Calculations with r2SCAN in VASP 6.6.1 are used to find at which thickness of a film with (010) faces the mean nearest-neighbour distance of Ta2MoCN2 (Amm2) comes to 1.9787 Å, within 0.0030 Å. Runs could be performed at 4.5, 9.1, 13.6 and 18.2 Å and at no other settings.

A first calculation at 13.6 Å gives 2.0420 Å. This is too high, and one run does not show which way to go, so a second run is made at 4.5 Å. It gives 1.9770 Å. That result is within the tolerance, and no further runs were needed.